For LaTe (rock salt), we look for the share of Te replaced by P that brings the lattice parameter a to 5.966 Å, allowing a deviation of 0.020 Å, and we do so by running PBEsol calculations in VASP 6.6.1. Here the choice is limited: a run can be performed at 0, 25, 50, 75 and 100 %, and at no other setting.

Our first run is made at 75 % and returns 6.088 Å. Since the result is too high and one point does not reveal the direction, we try 100 % next and obtain 5.976 Å. That falls within the tolerance, so no further runs are needed, and the search is complete after two runs.